A survey of crystals of space group P4/nmm that contain germanium in pursuit of a target elastic constant C33

Which of 13 crystals of space group P4/nmm that contain germanium has an elastic constant C33 of 276 GPa, within 9 GPa? The elastic constant C33 is calculated with PBEsol in VASP 6.6.1, one candidate at a time.

The table below lists the candidates together with their formation energy, as obtained in earlier calculations.

| candidate | formation energy (eV/atom) |
|---|---|
| ZrTiGe | -0.50 |
| HfTiGe | -0.45 |
| VSiGe | -0.36 |
| MoSiGe | -0.41 |
| NiIrGe | -0.19 |
| TaSiGe | -0.38 |
| ZrNiGe2 | -0.66 |
| ZrPtGe2 | -0.71 |
| NiPtGe | -0.42 |
| ZrCoGe2 | -0.63 |
| WSiGe | -0.23 |
| NiRuGe | -0.14 |
| TiVGe | -0.63 |

For crystals of space group P4/nmm that contain germanium, earlier work suggests a general tendency: where the formation energy is higher, the elastic constant C33 is mostly higher as well. The search makes use of this.

1. Beginning with VSiGe, the elastic constant C33 is found to be 329 GPa.
2. Since the value is too high, the next candidate should have a lower formation energy. ZrTiGe, with -0.50 eV/atom, gives 278 GPa.

This is the crystal the search was meant to find, and it took two runs to reach it.